For Pd2Pt (I4/mmm), the strain along [100] under uniaxial stress is sought at which the uniaxial stress equals −1.663 GPa within a tolerance of 0.300 GPa. The calculations are done with SevenNet-0 in SevenNet. A run may be performed at each of the settings -2, -1, +1 and +2 %, but at no other setting.

The search begins at +1 %, where the result is 1.352 GPa. The result so far is too high, and since more stretching needs more tensile stress, the setting −2 % is the appropriate next step. It gives −3.718 GPa. Drawing a straight line through the last two points puts the target near −0.8 %. The next run is therefore made at −1 %, the nearest available setting, and gives −1.670 GPa. This result is acceptable within the tolerance, which ends the search.

For reference, all runs are collected in the following table in the sequence in which they were made.

```
strain (%)  uniaxial stress (GPa)
1                           1.352
−2                         −3.718
−1                         −1.670
```